# Matching a set band gap within crystals of four elements

Candidates: 11 crystals of four elements. Target: a band gap of 1.88 eV, within 0.10 eV. Method PBE, code CP2K, one candidate per run. From earlier calculations, the formation energy values are as follows.

```
candidate    structure  formation energy (eV/atom)
NbAgIrMo          Pmm2                       0.069
CaTi2PbO6         I4mm                      -2.715
Ta2CoCuSn2        P3m1                       0.166
TiRu2WO8          P2/m                      -1.734
SnPb2Te2Se        Imm2                      -0.414
Ca2Hg2TeC          P-6                       0.018
Lu2Si3N4O3     P-42_1m                      -2.041
ScAl2GaO6       P2_1/c                      -2.628
MgSn4Te2Se3         Cm                      -0.465
TaWSiC            P3m1                      -0.158
ScAl2InN4         P2/m                      -0.898
```

Among crystals of four elements, a higher formation energy mostly goes with a smaller band gap, according to earlier results. The search uses this. First calculated: CaTi2PbO6, at 2.05 eV. Since the value is above the target, a candidate with a higher formation energy follows: ScAl2GaO6, at -2.628 eV/atom. Result: 2.55 eV. With ScAl2GaO6, the result went the wrong way, so the formation energy is not all that counts. The search goes on from here. To bring the value down, Lu2Si3N4O3 is taken next, with a higher formation energy of -2.041 eV/atom. It gives 2.68 eV. The result for Lu2Si3N4O3 lies further from the target, although the formation energy suggested otherwise. The search continues with this in mind. To bring the value down, ScAl2InN4 is taken next, with a higher formation energy of -0.898 eV/atom. It gives 1.86 eV. The target value 1.88 eV is met by this crystal, and the search stops.